## Thickness of a hydrogen-capped film with (110) faces required for a target ionisation energy in C (diamond)

This section determines the thickness of a hydrogen-capped film with (110) faces for which C (diamond) has an ionisation energy of 3.63 eV, with a tolerance of 0.03 eV. The calculations were done with GPAW at the HSE06@PBE level. The input structures were relaxed with PBEsol prior to this work. Calculations are available only at the following settings: 5, 10.1, 15.1 and 20.1 Å.

The search starts at 20.1 Å, with a result of 3.52 eV. Because the first run was made at an end setting and gave a value below the target, the search can continue on one side only. The next run uses 10.1 Å and gives 3.65 eV. This is within the tolerance, and the search ends.